The aim is to find the strain along [100] under uniaxial stress at which SrCa2F6 (I4/mmm) has a band gap of 7.199 eV to within 0.004 eV. Each run is a PBE calculation in Quantum ESPRESSO. The calculations start from structures that had already been relaxed with PBEsol. Calculations are available only at -1.5, 0, +1.5 and +3 %.

A first calculation at 0 % returns 7.190 eV. This is too low, and one run does not show which way to go. A second run at +1.5 % gives 7.154 eV. The step went the wrong way, so we try the other side, at -1.5 %, and obtain 7.201 eV. This is within the tolerance, so the search ends after three runs. Interpolation between the runs puts the exact value of 7.199 eV at about -1.23 %.